At which share of Rh replaced by Cu does the volume per atom of Rh (fcc) reach 12.64 Å³, to within 0.20 Å³? We answer this with PET-MAD-S 1.6 calculations in UPET 0.3.1. Only the settings 0, 25, 75 and 100 % are available for runs.

Starting at 75 %, we get 12.16 Å³. The value is below the target. Since one run gives no direction, we try 100 % next, which gives 11.46 Å³. Wrong direction, so we switch to the other side and run at 25 %, obtaining 13.33 Å³. No setting meets the target of 12.64 Å³. The neighbouring settings 25 % and 75 % give results on either side of it, but neither falls within the tolerance. The closer one is 75 %, with 12.16 Å³. A straight line between the two results reaches the target at about 54 %.